Sought: which of 13 crystals that contain iridium has a formation energy of 0.44 eV/atom, within 0.07 eV/atom. The formation energy is calculated with PBE in CP2K, one candidate at a time.

Earlier calculations give the following values of mean nearest-neighbour distance for the candidates.

| candidate | mean nearest-neighbour distance (Å) |
|---|---|
| LiAl2Ir (Heusler) | 2.61 |
| AlIr (CsCl type) | 2.61 |
| LaIrSi3 (I4mm) | 2.55 |
| NiIrGe2 (Pmn2_1) | 2.43 |
| Al2RhIr (P4/mmm) | 2.61 |
| AuIr (WC type) | 2.79 |
| YIr2Si2 (I4/mmm) | 2.55 |
| Pd2Ir (Cmmm) | 2.71 |
| PtIr3Si3Ge (Pm) | 2.43 |
| PtIrWMo (Pmm2) | 2.75 |
| NbAl2Ir (I-4m2) | 2.75 |
| V3IrO6 (R3m) | 1.76 |
| Ba2SrIrO6 (Fm-3m) | 2.21 |

Earlier results for crystals that contain iridium show that those with a larger mean nearest-neighbour distance mostly have a higher formation energy. This was used to guide the choice.

NiIrGe2 is calculated first. Its formation energy comes out as -0.29 eV/atom. The value lies below the target. A larger mean nearest-neighbour distance is therefore sought, and PtIrWMo, at 2.75 Å, gives -0.32 eV/atom. For PtIrWMo, the result went the wrong way, contrary to expectation from the mean nearest-neighbour distance. Other factors evidently play a part. The search is continued. Since the last value falls short of the target, a candidate with a larger mean nearest-neighbour distance is chosen. AuIr (2.79 Å) gives 0.44 eV/atom. This crystal matches the target, so the search is stopped. Total: three runs.